Tuning the minimum direct gap of ZnCdSi2O6 (R3) through the biaxial strain in the (0001) plane

For ZnCdSi2O6 (R3), the aim is a minimum direct gap of 3.719 eV, within 0.030 eV, and the quantity to be varied is the biaxial strain in the (0001) plane. The calculations were carried out at the r2SCAN level in VASP 6.6.1. Calculations are, however, available only at 0, +1.5, +3 and +4.5 %, so the answer must be drawn from these settings alone.

The first run, at 0 %, gives 3.830 eV. At the extreme setting tried first, the value came out too high. This leaves only the settings on one side of it, and of these +3 % is the next to be tried, yielding 3.584 eV. On a linear estimate, the target should be met at approximately +1.4 %. The closest setting on offer is +1.5 %, and there the result is 3.736 eV. With the target met to within the tolerance, nothing further is required.